## Selecting one of the crystals of space group P2/m by its formation energy

Target: a formation energy of -0.5735 eV/atom ± 0.0700 eV/atom. Candidates: 12 crystals of space group P2/m. Method: LDA, CP2K 2026.2, one candidate per run.

For each candidate, the volume per atom is already available from previous calculations, as follows.

```json
[
  {"candidate": "ZrTiSe4", "volume per atom (Å³)": 21.86},
  {"candidate": "BiSbTeSeS", "volume per atom (Å³)": 27.37},
  {"candidate": "InSbTe3", "volume per atom (Å³)": 30.36},
  {"candidate": "MoSnTe4", "volume per atom (Å³)": 27.76},
  {"candidate": "Y2ScAlN4", "volume per atom (Å³)": 11.78},
  {"candidate": "MoSnSe4", "volume per atom (Å³)": 22.19},
  {"candidate": "Sb4Te3Se3", "volume per atom (Å³)": 28.51},
  {"candidate": "ZrSnS4", "volume per atom (Å³)": 21.24},
  {"candidate": "Sc4CCl4O", "volume per atom (Å³)": 16.35},
  {"candidate": "TiSnSe4", "volume per atom (Å³)": 22.74},
  {"candidate": "Y2AlInN4", "volume per atom (Å³)": 12.12},
  {"candidate": "GePb3", "volume per atom (Å³)": 26.55}
]
```

Earlier results for crystals of space group P2/m show that those with a larger volume per atom mostly have a higher formation energy. This guides the choice of candidates.

GePb3 is calculated first, giving a formation energy of 0.1273 eV/atom. Above target. Next: ZrSnS4, smaller volume per atom (21.24 Å³). Result: -1.0570 eV/atom. Estimate (straight line through the last two results): volume per atom about 23.41 Å³. Nearest remaining: TiSnSe4 (22.74 Å³). Result: -0.6819 eV/atom. Search concluded without a match. On the results so far and the selection rule, the sought crystal should have a volume per atom between 22.74 Å³ and 26.55 Å³, yet none of the remaining candidates falls within that interval. The closest value obtained was that of TiSnSe4, at -0.6819 eV/atom.